Goal: find the biaxial strain in the (0001) plane at which the volume per atom of TiNbTeSe3 (P3m1) is 22.186 Å³, give or take 0.040 Å³. The calculations are done with rev-vdW-DF2 in VASP 6.6.1. Only a fixed set of settings is available for runs, namely -1.5, -0.75, 0, +0.75 and +1.5 %.

The first run, at 0 %, gives 22.620 Å³. So far the result is too high. The physics helps here: stretching a crystal usually gives it more volume. Following that, we go to -1.5 %, which gives 22.174 Å³. This falls inside the tolerance, so the search is finished. Interpolating between the runs, we would expect exactly 22.186 Å³ at about -1.460 %.